# Finding the pressure that gives LiZnSb (P6_3mc) the wanted lattice parameter c

The question is simple to state: what pressure gives LiZnSb (P6_3mc) a lattice parameter c of 7.1527 Å, to within 0.0100 Å? Calculations with PBE in VASP provide the answer. I can only run the calculation at the following settings: 0, 1.5, 3 and 6 GPa.

At 0 GPa the calculation gives 7.2323 Å. My result is too high at this point. Since pressure usually shortens the lattice parameters, the next setting should be 3 GPa. It gives 7.0745 Å. Fitting a straight line through the two latest runs, I estimate 1.5 GPa. At 1.5 GPa, the closest setting available, the value is 7.1479 Å. This is within the tolerance, so the search ends here.